Search across crystals of space group Imm2 that contain selenium for a given formation energy

This workflow searches 12 crystals of space group Imm2 that contain selenium for a formation energy of -0.102 eV/atom, accepting results within 0.020 eV/atom. Each candidate is calculated in turn with LDA in SIESTA.

The mean nearest-neighbour distance of each candidate is known from earlier calculations and is listed below.

```
candidate   mean nearest-neighbour distance (Å)
Mg3Se2S                                    2.48
Nb2WSnSe8                                  2.58
Hg2PbTe2Se                                 2.79
CdHg4Se5                                   2.63
W2Te3Se                                    2.66
MnZnCdSe3                                  2.49
Cd2PbTe2Se                                 2.76
Cd4HgSe5                                   2.60
TaW3Se8                                    2.54
Cd3Te2Se                                   2.67
Zn3Te2Se                                   2.51
Zn2PbTe2Se                                 2.63
```

The search draws on a trend seen in earlier results for crystals of space group Imm2 that contain selenium, where a larger mean nearest-neighbour distance mostly comes with a higher formation energy.

The calculation for TaW3Se8, the first candidate, yields a formation energy of -0.594 eV/atom. Too low. The next choice is W2Te3Se, whose mean nearest-neighbour distance of 2.66 Å is larger, and it yields -0.113 eV/atom. The value is close enough to -0.102 eV/atom, so this is the crystal required.